### Target minimum direct gap for Na2NiO2 (Immm): a search over strain along [100] under uniaxial stress

Question: what strain along [100] under uniaxial stress gives Na2NiO2 (Immm) a minimum direct gap of 0.96 eV, within 0.01 eV? The runs below use PBEsol as implemented in VASP. The settings I can compute are limited to 0, +1, +2 and +3 %.

The first run, at +2 %, gives 1.00 eV. Too high so far. I probe +1 % to see which way the value moves, and obtain 1.02 eV. Wrong direction. I switch to +3 % on the other side and get 0.94 eV. The search ends without a match. Results for +2 % and +3 %, adjacent settings, fall on either side of 0.96 eV, and both are outside the tolerance. +3 % comes closest at 0.94 eV. Interpolating linearly between them, I estimate the target setting at about +2.7 %.

All runs from this brief appear below in the order in which they were made.

| strain (%) | minimum direct gap (eV) |
|---|---|
| 2 | 1.00 |
| 1 | 1.02 |
| 3 | 0.94 |